How the pressure is chosen to give AlNi3 (Fm-3m) a wanted volume per atom

For AlNi3 (Fm-3m), a volume per atom of 10.84 Å³ is wanted, with a tolerance of 0.03 Å³. The pressure is changed from run to run, and the volume per atom is calculated each time with LAK in VASP. Runs are restricted to a fixed set of settings, namely 0, 3, 6 and 12 GPa.

First, the calculation is run at 0 GPa, giving 11.46 Å³. So far the result is too high. It is known that pressure lowers the volume per atom. Accordingly, 6 GPa is tried next, and 11.12 Å³ is obtained. A linear estimate from the last two runs puts the target at about 10.9 GPa. Since the nearest setting that can be used is 12 GPa, the next run is made there. It gives 10.83 Å³. The target is therefore met within the tolerance, and the search ends here after three runs.